PtTeSe (P3m1): determination of the biaxial strain in the (10-10) plane that yields a specified Fermi velocity

Calculations with rev-vdW-DF2 in VASP 6.6.1 were used to establish at which biaxial strain in the (10-10) plane the Fermi velocity of PtTeSe (P3m1) comes to 5.165 ×10⁵ m/s, with a tolerance of 0.010 ×10⁵ m/s. Of all conceivable settings, runs are possible only at -3.6, -2.4, -1.2 and 0 %.

The first run, at -2.4 %, gave 5.381 ×10⁵ m/s. The value exceeds the target, and with a single point the direction of change is unknown. A second calculation at -3.6 % gave 5.447 ×10⁵ m/s.

Since the result departed further from the target, the search was continued on the other side at -1.2 %, where 5.278 ×10⁵ m/s was obtained. A linear estimate from the last two results places the target near +0.4 %. The closest available setting is 0 %, which gave 5.160 ×10⁵ m/s. With this result inside the tolerance, the search was concluded after four runs.